A wanted estimated Vickers hardness among crystals that contain indium

Which of 12 crystals that contain indium has an estimated Vickers hardness of 5.03 GPa, within 0.10 GPa? The estimated Vickers hardness is calculated with PBEsol in VASP 6.6.1, one candidate at a time. Earlier calculations give the following values of bulk modulus for the candidates.

```
candidate           bulk modulus (GPa)
AlIn3Sb3P (R3m)                  49.41
In4Sb3As (P-4m2)                 45.50
AlIn2AsN2 (I-4m2)               110.24
AlGaIn2Sb4 (I-4)                 47.80
GaIn2As2P (P-4m2)                62.70
AlIn5As5P (Pmm2)                 58.86
InAlN2 (Cm)                     164.58
In2BP3 (I-4m2)                   85.73
Ga4InSb5 (I-4)                   49.23
InBSbP (R3m)                     76.89
GaInP2 (P3m1)                    73.14
Al3Ga2InAs3P3 (Cm)               74.90
```

To choose among the candidates, we use what earlier results show for crystals that contain indium: a higher bulk modulus mostly comes with a higher estimated Vickers hardness. We start with In4Sb3As. Its estimated Vickers hardness comes out as 3.25 GPa. That is below the target, so the next candidate has a higher bulk modulus: GaInP2, at 73.14 GPa. It gives 5.95 GPa. The linear estimate from the last two results is a bulk modulus of about 63.72 GPa. The closest remaining candidate is GaIn2As2P (62.70 GPa). It gives 4.80 GPa. The runs are finished, with no crystal reaching the target. The search rule and the results collected so far suggest a bulk modulus between 62.70 GPa and 73.14 GPa. Among the candidates not yet tried, none falls between these two values. The best result came from GaIn2As2P, at 4.80 GPa.